A crystal with a prescribed Debye temperature from among crystals of space group Ima2

The question here is which of 11 crystals of space group Ima2 has a Debye temperature of 663.7 K, to within 10.0 K. I calculated the Debye temperature of the candidates one after another with PET-OMat-S, using UPET.

The following table gives the previously calculated volume per atom for each candidate.

```
candidate,volume per atom (Å³)
InCuSe2,25.340
CdHgSeS,28.416
K2NaAlAsP,26.956
CoSnPb,19.970
HfWSi,16.420
InBAsP,19.396
CoNiB,8.677
MnFeB,8.825
AlCuSn,18.125
HfNbSi,17.485
AlGaBiP,26.687
```

Among crystals of space group Ima2, a larger volume per atom has in earlier calculations mostly gone together with a lower Debye temperature, and I relied on this to choose the next candidate.

My first calculation was for CoSnPb, giving 227.2 K. The value falls short of the target. I therefore chose a candidate with a smaller volume per atom, namely MnFeB (8.825 Å³), and obtained 661.3 K. The crystal thus meets the criterion, and the search was complete after two runs.